This search runs through 12 crystals of space group P4/mmm one by one. It stops at an elastic constant C44 of 174 GPa, within 6 GPa. All calculations use r2SCAN in the unnamed code. Earlier calculations give the volume per atom of each candidate:

| candidate | volume per atom (Å³) |
|---|---|
| Al2RhMo | 14.15 |
| Sn2SeS | 25.96 |
| TiAlAg2 | 16.62 |
| Y2Sc5GaN8 | 12.07 |
| ZnCdSn2O4 | 13.99 |
| Ba2ZrTiO6 | 13.78 |
| Ta3NbC4 | 11.14 |
| InAlN2 | 10.72 |
| NiAgRu2 | 13.65 |
| ScGaN2 | 10.52 |
| HfTiN2 | 10.67 |
| Al5RhWMo | 14.80 |

Among crystals of space group P4/mmm, a larger volume per atom mostly goes with a lower elastic constant C44. Earlier results show this. The choice of candidate follows it.

The first candidate is HfTiN2. Its elastic constant C44 comes out at 148 GPa. This undershoots. The search turns to ScGaN2, whose volume per atom is smaller at 10.52 Å³. The result is 173 GPa. The result matches 174 GPa. This crystal is the answer.